Adjusting the share of Si replaced by Sn to set the lattice parameter a of Si3Ge5 (P-43m)

In this section, the share of Si replaced by Sn was sought at which the lattice parameter a of Si3Ge5 (P-43m) reached 5.5884 Å to within 0.0200 Å. The runs were made with r2SCAN in VASP. Only the settings 0, 33.3, 66.7 and 100 % were open to calculation.

The value obtained in the first run, at 33.3 %, was 5.7200 Å. As the result lay above the target and the direction was not yet known, a second run was made at 0 %. This gave 5.5751 Å. It fell within the tolerance, so the search stopped at this point.